# Biaxial strain in its plane required for a given electron affinity of GeP (single layer)

The target is an electron affinity of 3.943 eV for GeP (single layer), to within 0.007 eV. The setting varied is biaxial strain in its plane, and each run uses r2SCAN in VASP. Of all possible settings, only -1, -0.5, 0, +0.5 and +1 % are covered by calculations.

Starting at -1 % yields 3.885 eV.
Too low a value at the very first setting, which lies at one end of the range, leaves settings on one side only. Of these, -0.5 % is tried next and gives 3.920 eV.
On a straight line through the previous two results the target falls at about -0.17 %. Running at 0 %, the nearest setting, gives 3.956 eV.
The search ends without a match. The target of 3.943 eV falls between the results for -0.5 % and 0 %, two neighbouring settings, and neither is within the tolerance. 0 % is closer, with 3.956 eV, and a straight line between the results meets the target at about -0.18 %.

The table below gives every run in the sequence in which it was performed.

```
strain (%),electron affinity (eV)
-1,3.885
-0.5,3.920
0,3.956
```